# Comparing crystals that contain titanium against a target formation energy

The aim is to find, among 15 crystals that contain titanium, a crystal with a formation energy of -1.630 eV/atom within 0.100 eV/atom. Candidates are calculated one after another with SevenNet-l3i5 in SevenNet 0.13.0. Below, the mean nearest-neighbour distance of each candidate is given as found in earlier calculations.

<table>
<tr><th>candidate</th><th>mean nearest-neighbour distance (Å)</th></tr>
<tr><td>ZrHfTi2VN5 (Imm2)</td><td>2.15</td></tr>
<tr><td>TiNb3Ru4 (Cmmm)</td><td>2.68</td></tr>
<tr><td>HfTiO4 (P-42_1m)</td><td>1.99</td></tr>
<tr><td>TiMoCN (P4/mmm)</td><td>2.14</td></tr>
<tr><td>TiPd2IrSi4 (Pm)</td><td>2.47</td></tr>
<tr><td>Ti4NbN5 (C2/m)</td><td>2.12</td></tr>
<tr><td>TiTaAlC (P-3m1)</td><td>2.33</td></tr>
<tr><td>TiRu3O8 (P2/m)</td><td>1.96</td></tr>
<tr><td>ZrTiN2O (Cc)</td><td>1.97</td></tr>
<tr><td>SrTiO3 (P4mm)</td><td>2.08</td></tr>
<tr><td>TiNbVSi6 (P2)</td><td>2.52</td></tr>
<tr><td>TiCdCu2Se4 (I-42m)</td><td>2.47</td></tr>
<tr><td>MgTiO3 (R-3)</td><td>1.91</td></tr>
<tr><td>Ti3Ni2 (P-3m1)</td><td>2.54</td></tr>
<tr><td>NaLiTi4O8 (F-43m)</td><td>2.03</td></tr>
</table>

Within crystals that contain titanium, those with a larger mean nearest-neighbour distance have mostly shown a higher formation energy in earlier results, and this guides the search.

Calculating SrTiO3 first gives a formation energy of -3.145 eV/atom. Since the value is too low, we turn to TiPd2IrSi4, with a larger mean nearest-neighbour distance of 2.47 Å. The result is -0.492 eV/atom. Next comes TiTaAlC, whose mean nearest-neighbour distance of 2.33 Å is closest to the linear estimate of 2.30 Å. Its result is -0.678 eV/atom. Too high. A smaller mean nearest-neighbour distance should help, so Ti4NbN5 (2.12 Å) comes next and yields -1.615 eV/atom. With this result, the search has found its crystal after four runs.